Finding the biaxial strain in the (0001) plane that gives SnS2 (CdI2 type) the wanted effective hole mass

We're searching for the biaxial strain in the (0001) plane that gives SnS2 (CdI2 type) an effective hole mass of 0.600 mₑ, plus or minus 0.010 mₑ, by running r2SCAN+D3(BJ) in VASP 6.6.1 at several settings. The set of possible runs is limited to -3, -2, -1 and 0 %.

The first run, at 0 %, gives 0.837 mₑ.

So the opening run was at the edge of the range, and it gave too high a value. There is no room to go further out, which means every remaining candidate is on one side. We take -1 % next and get 0.594 mₑ. That meets the target of 0.600 mₑ within the tolerance. The search took two runs in total.